# Determination of the strain along [100] under uniaxial stress that gave Sr2ScTaO6 (Pmm2) the wanted minimum direct gap

The objective was a minimum direct gap of 1.53 eV (tolerance 0.01 eV) for Sr2ScTaO6 (Pmm2), adjusted through the strain along [100] under uniaxial stress. Runs were done in VASP 6.6.1 with PBE+rVV10L. Structural relaxation had been done separately, with PBE. The calculations could be set up at 0, +0.5, +1 and +1.5 % and at no other settings.

The first run, at 0 %, gave 1.59 eV.

Since the first run was already at the limit of the range and gave too high a value, the remaining settings all lay in one direction. +0.5 % was selected next. Result: 1.56 eV.

A linear estimate from the last two results put the target at about +1.00 %. The run was made at +1 %, the closest setting, and gave 1.53 eV.

This was within the tolerance, and the search ended after three runs.

The runs described above are listed below in the order in which they were carried out.

| strain (%) | minimum direct gap (eV) |
|---|---|
| 0 | 1.59 |
| 0.5 | 1.56 |
| 1 | 1.53 |